Search over biaxial strain in the (001) plane for a specified density of SrZnPt (Ima2)

We require the biaxial strain in the (001) plane that brings the density of SrZnPt (Ima2) to 8.403 g/cm³ (tolerance 0.010 g/cm³). Runs were made with SevenNet at the SevenNet-l3i5 level. Only the settings -1.6, -0.8, 0, +0.8 and +1.6 % are available for calculation.

The first run, at 0 %, gives 8.513 g/cm³.

With the current result too high, the search moves to +1.6 %, because stretching a crystal usually lowers its density. The new value is 8.375 g/cm³.

The target lies between the results at 0 % and +1.6 %, so the next run was at +0.8 %, between them. It gives 8.445 g/cm³.

The target of 8.403 g/cm³ falls between the results for the neighbouring settings +0.8 % and +1.6 %. Neither is within tolerance, so the search closes with no setting found. The best available is +1.6 % at 8.375 g/cm³, and a straight-line estimate puts the target near +1.28 %.